Search for a specific band gap on the k-point mesh among crystals of space group Fdd2 that contain oxygen

Among 11 crystals of space group Fdd2 that contain oxygen, I looked for one with a band gap on the k-point mesh of 1.22 eV (within 0.09 eV), calculating candidates one by one with PBE+U in VASP 6.6.1. Zero stands for any gap under 0.1 eV.

The mean atomic mass is already known for all candidates:

| candidate | mean atomic mass (u) |
|---|---|
| Na2CoGe2O6 | 31.5 |
| Na2CoSn2O6 | 39.8 |
| BaMnOF4 | 40.6 |
| FeAg2Si2O6 | 38.5 |
| BaCrOF4 | 40.2 |
| Na2MnSi2O6 | 23.0 |
| Fe3PbSeO8 | 44.7 |
| Na2NiGe2O6 | 31.4 |
| V2MnAs2O10 | 31.1 |
| Na2CoSi2O6 | 23.4 |
| Ti2Co2O7 | 29.6 |

The choice of the next candidate is guided by earlier results for crystals of space group Fdd2 that contain oxygen, in which a higher mean atomic mass mostly coincided with a smaller band gap on the k-point mesh. Starting with Na2CoGe2O6, the result is 1.99 eV. The value is too high. Moving to a higher mean atomic mass, the next candidate was FeAg2Si2O6, with 38.5 u, and it gave 1.28 eV. This is the crystal in question, and the search ends after two runs.